PBEsol calculations with GPAW locate the strain along [010] under uniaxial stress giving MgZn2CdO4 (Cm) a minimum direct gap of 0.817 eV (tolerance 0.006 eV). Calculations are available only at -3, -1.5, 0, +1.5 and +3 %.

A first calculation at -1.5 % yields 0.753 eV. The result lies below the target. To find the direction, we calculate at +1.5 % and obtain 0.815 eV. This is within tolerance, and the search ends.